For Zn2SiGeN4 (Pc), the question is at which strain along [001] under uniaxial stress the mean nearest-neighbour distance reaches 1.842 Å, within 0.001 Å. Calculations with PBEsol in VASP answer it one run at a time. It helps to keep in mind that the calculations cover just -2.4, -1.2, 0, +1.2 and +2.4 %, and nothing beyond these settings.

At 0 %, the starting point, the result is 1.845 Å. It is known that stretching a crystal usually moves its atoms apart. Because the result obtained so far is too high, the next run uses -2.4 %, and it yields 1.839 Å.

A straight line through the last two runs reaches the target at about -1.2 %. The nearest available setting is -1.2 %, which gives 1.842 Å. The target of 1.842 Å has now been reached closely enough, and the search finishes after three runs.